We look for the pressure at which Ba3ZrSn2O9 (P4/mmm) has a lattice parameter c of 12.4220 Å, within 0.0090 Å, and run rigid-ion Morse calculations in LAMMPS 22 Jul 2025 to find it. We pick the answer from 0, 2, 4, 6 and 8 GPa, because those are the only settings we can run.

Starting at 4 GPa, we obtain 12.3186 Å.

So far the result is too low. We know that pressure usually shortens the lattice parameters, so the next run uses 2 GPa and gives 12.3660 Å.

Fitting a straight line to the last two runs puts the target near −0.4 GPa. We take 0 GPa, the closest setting, which yields 12.4166 Å.

With this result inside the tolerance, the search is complete.